Mg2ZnCdO4 (P4mm): thickness of a film with (110) faces required for a given surface energy

Calculations with MACE-MPA-0 in MACE 0.3.16 were used to find at which thickness of a film with (110) faces the surface energy of Mg2ZnCdO4 (P4mm) came to 0.55 J/m², within 0.01 J/m². Only the settings 4.4, 6.6, 8.9 and 11.1 Å were open to calculation.

At 6.6 Å, the starting point, the result was 0.59 J/m². The result was too high, and by itself it could not show the direction to take. A run at 4.4 Å followed and gave 0.64 J/m². With the change in the wrong direction, the search went to the other side, to 8.9 Å. The result was 0.54 J/m². The result at 8.9 Å, 0.54 J/m², met the target of 0.55 J/m², which ended the search after three runs.